# Screening of crystals that contain indium for a target elastic constant C44

The question addressed is which of 9 crystals that contain indium has an elastic constant C44 of 60.0 GPa, within 2.0 GPa. The elastic constant C44 is calculated one candidate at a time with SevenNet-l3i5 in SevenNet 0.13.0.

Values of mean nearest-neighbour distance from earlier calculations are given below for each candidate.

```
candidate,structure,mean nearest-neighbour distance (Å)
In5Sb4As,R3m,2.8159
InBN2,R3m,1.7062
Al3Ga2In2P7,I-4m2,2.4166
ScGa2InO6,P-3m1,2.0013
In2AsP,P-4m2,2.6166
Al2In4As3N3,P3m1,2.3113
Sc3InC,Pm-3m,2.4676
AlGaIn2Sb4,R3m,2.7543
AlGa4InAs6,P3m1,2.5129
```

Earlier results for crystals that contain indium show that those with a larger mean nearest-neighbour distance mostly have a lower elastic constant C44. This trend is used to guide the choice of candidates.

A first calculation was made for In2AsP, giving 31.7 GPa.

Since the result was too low, Al2In4As3N3 was chosen next for its smaller mean nearest-neighbour distance of 2.3113 Å. A value of 21.7 GPa was obtained.

The result for Al2In4As3N3 moved away from the target, against the rule of thumb, so the mean nearest-neighbour distance is evidently not all that counts. The search was continued. Since the result was too low, InBN2 was chosen next for its smaller mean nearest-neighbour distance of 1.7062 Å. A value of 59.1 GPa was obtained.

Since this crystal meets the target, it is taken as the result of the search, which required three runs.